Target: an electron affinity of 3.7 eV, with a tolerance of 0.1 eV, from a pool of 10 films with (111) faces. We calculate candidates one by one with r2SCAN in VASP.

Earlier calculations give the band gap of each candidate. The table below lists them.

```
candidate      crystal structure              film  band gap (eV)
Cs2SeBr6(111)              Fm-3m            12.3 Å          2.280
Li2O(111)           antifluorite            10.5 Å          3.441
Si(111)                  diamond  12.6 Å, H-capped          1.201
Ba2Si(111)          antifluorite            18.5 Å          0.346
Cs2SnBr6(111)              Fm-3m             6.2 Å          2.257
Li2S(111)           antifluorite             6.6 Å          4.147
Na2S(111)           antifluorite             3.8 Å          2.876
C(111)                   diamond   8.2 Å, H-capped          3.252
Mg2Ge(111)          antifluorite             3.7 Å          1.050
Cs2PtI6(111)               Fm-3m            13.0 Å          0.984
```

Among films with (111) faces, a larger band gap has mostly gone with a smaller electron affinity in earlier results. That guides which candidate we try.

1. Starting with Li2O(111), we get 0.7 eV.
2. Too low, which points to a smaller band gap. Si(111), at 1.201 eV, gives 3.7 eV.

This is the crystal we were after, found after two runs.